### Locating the share of As replaced by P at which Al2SbAs (Pmm2) reached the desired transverse speed of sound

The question was at which share of As replaced by P the transverse speed of sound of Al2SbAs (Pmm2) would reach 2.927 km/s, within 0.010 km/s. Calculations with PET-OMat-S in UPET 0.3.1 were used to answer it. Calculations could be performed at 0, 33.3, 66.7 and 100 %, and at these settings alone.

The search began at 66.7 %, where the value came out at 3.098 km/s.

The value was too high. Since one run alone did not indicate the direction, a second one followed at 100 %, giving 3.194 km/s.

By a linear estimate through the last two points, the target lay at about 7 %. At 0 %, the nearest setting that could be used, the result was 2.923 km/s.

It fell within the tolerance, so the search stopped at this point.